## Selection by band gap among crystals of two elements

Target for this search: a band gap of 1.57 eV, within 0.09 eV, among 12 crystals of two elements. The candidates are calculated one by one with r2SCAN in the unnamed plane-wave code. The crystal structures were relaxed beforehand with rVV10.

The mean atomic mass of each candidate, known beforehand, is given in the table below.

| candidate | mean atomic mass (u) |
|---|---|
| GeTe (R3m) | 100 |
| FeCl3 (R-3) | 41 |
| BAs (Fmm2) | 43 |
| ScCl3 (R-3) | 38 |
| AlN (P6_3/mmc) | 20 |
| PdS2 (Pbca) | 57 |
| Sn2S3 (Pnma) | 67 |
| SnO (Pmn2_1) | 67 |
| PtSe2 (CdI2 type) | 118 |
| GeSe2 (CdI2 type) | 77 |
| MoO3 (Pnma) | 36 |
| SnS2 (CdI2 type) | 61 |

Among crystals of two elements, a higher mean atomic mass has in earlier results mostly gone with a smaller band gap, and the selection is made accordingly.

The first calculation, for GeTe, yielded 0.73 eV.

As the value is too low, the search moved to a lower mean atomic mass, choosing GeSe2 (77 u). The calculation gave 0.00 eV.

For GeSe2, the result moved in the wrong direction. This shows that the mean atomic mass is not all that matters. The search continues with the remaining candidates. As the value is too low, the search moved to a lower mean atomic mass, choosing FeCl3 (41 u). The calculation gave 1.51 eV.

The result matches the target of 1.57 eV, so this is the crystal that was looked for. The search took three runs.